VASP 6.6.1 calculations with PBEsol guide the search. The target is a formation energy of −1.110 eV/atom for WMoO4 (Cmmm), within 0.070 eV/atom. We vary the share of O replaced by S. We can run the calculation only at 0, 25, 50, 75 and 100 %.

We start at 100 %. The result is −0.524 eV/atom.
The first run used a setting at one end of the range and gave a value that is too high. Only settings on one side remain. The next run therefore uses 50 %, which gives −1.139 eV/atom.
This lies within the tolerance of the target, so the search ends.